# The in-plane stress of MgCd2HgS4 (I-42m) as a function of biaxial strain in the (001) plane

For MgCd2HgS4 (I-42m), the in-plane stress depends on the biaxial strain in the (001) plane. We look for the setting that gives 0.5 GPa, within 0.1 GPa, using r2SCAN in the unnamed plane-wave code. The choice is restricted. Runs are possible at -1, -0.5, +0.5 and +1 %, and not at values in between.

At -0.5 %, the starting point, the value comes out as -0.2 GPa. Here the result is too low. Since more stretching needs more tensile stress, we can tell where to look rather than guess. The next run uses +0.5 %, and it yields 0.2 GPa. Following the straight line through the last two runs leads to about +1.25 %. So the next run is at +1 %, which yields 0.5 GPa. That is close enough to 0.5 GPa, and we can stop here.

The following table sums up the runs. They are listed in the same order as they were performed.

```
strain (%),in-plane stress (GPa)
-0.5,-0.2
0.5,0.2
1,0.5
```